# Choosing among crystals of two elements to match a set longitudinal speed of sound

Using WC in Quantum ESPRESSO, we look through 15 crystals of two elements one by one for a longitudinal speed of sound of 6.79 km/s, within 0.20 km/s.

We already have the mean nearest-neighbour distances of all the candidates from earlier work:

| candidate | mean nearest-neighbour distance (Å) |
|---|---|
| LaMg (CsCl type) | 3.39 |
| KCl (rock salt) | 3.13 |
| ZnSe (zinc blende) | 2.44 |
| Al2Co (antifluorite) | 2.43 |
| ScN (rock salt) | 2.24 |
| IrSi2 (fluorite) | 2.46 |
| NbC (rock salt) | 2.23 |
| LaS (rock salt) | 2.91 |
| GaN (rock salt) | 2.12 |
| TaC (rock salt) | 2.22 |
| GeSe (rock salt) | 2.78 |
| YP (rock salt) | 2.80 |
| YSb (rock salt) | 3.06 |
| TiPd3 (Cu3Au type) | 2.74 |
| HgS (zinc blende) | 2.55 |

Among crystals of two elements, a larger mean nearest-neighbour distance has mostly gone with a lower longitudinal speed of sound in earlier results. We use this to choose the next candidate. For GeSe, the first candidate, the calculated longitudinal speed of sound is 4.80 km/s. Since the value is too low, a crystal with a smaller mean nearest-neighbour distance comes next. That is ZnSe, at 2.44 Å, and it yields 4.41 km/s. The result for ZnSe has moved away from the target, against the rule of thumb, so the mean nearest-neighbour distance is clearly not all that counts. The search continues. Since the value is too low, a crystal with a smaller mean nearest-neighbour distance comes next. That is TaC, at 2.22 Å, and it yields 6.62 km/s. This crystal is the one sought, which ends the search after three runs.